We want the mean nearest-neighbour distance of Co3SiGe (Cmcm) to come to 2.277 Å, within 0.001 Å, and ask which biaxial strain in the (001) plane achieves this. The answer comes from PBEsol calculations in GPAW. The choice is restricted to -2.4, -1.6, -0.8 and 0 %, since these are the only settings at which a run can be made.

Starting at 0 %, we find 2.295 Å. So far the value is too high. Physics gives a clear hint here: stretching a crystal usually moves its atoms apart. Following that hint, we move to -1.6 % and obtain 2.283 Å. A straight line through the last two runs reaches the target at about -2.40 %. The nearest setting available is -2.4 %, which gives 2.277 Å. That is close enough to the target of 2.277 Å, so we stop.